A search was undertaken among 9 crystals of three elements for a band gap of 5.089 eV, within 0.200 eV. Candidates are treated individually, with r2SCANh in VASP. All calculations start from structures that had previously been relaxed with PBE. For all candidates the mean atomic mass is available in advance. The values are as follows.

```json
[
  {"candidate": "MgGeO3", "structure": "R-3", "mean atomic mass (u)": 29},
  {"candidate": "ZrTiO4", "structure": "P2_1", "mean atomic mass (u)": 34},
  {"candidate": "Ga3AsP2", "structure": "Imm2", "mean atomic mass (u)": 58},
  {"candidate": "Y4Sb2Te3", "structure": "P-43m", "mean atomic mass (u)": 109},
  {"candidate": "SrTiO3", "structure": "cubic perovskite", "mean atomic mass (u)": 37},
  {"candidate": "Al2GaP3", "structure": "P3m1", "mean atomic mass (u)": 36},
  {"candidate": "Hg4Te3Se", "structure": "R3m", "mean atomic mass (u)": 158},
  {"candidate": "Rb5ICl4", "structure": "P4/mmm", "mean atomic mass (u)": 70},
  {"candidate": "SrSnO3", "structure": "I4/mcm", "mean atomic mass (u)": 51}
]
```

The choice among the candidates draws on earlier results for crystals of three elements, in which those with a higher mean atomic mass mostly have a smaller band gap.

1. The first candidate is SrSnO3, whose band gap comes out as 2.925 eV.
2. Because the result is too low, a candidate with a lower mean atomic mass followed, namely MgGeO3 with 29 u. The calculated value is 5.236 eV.

The result matches the target of 5.089 eV, so this is the crystal that was looked for.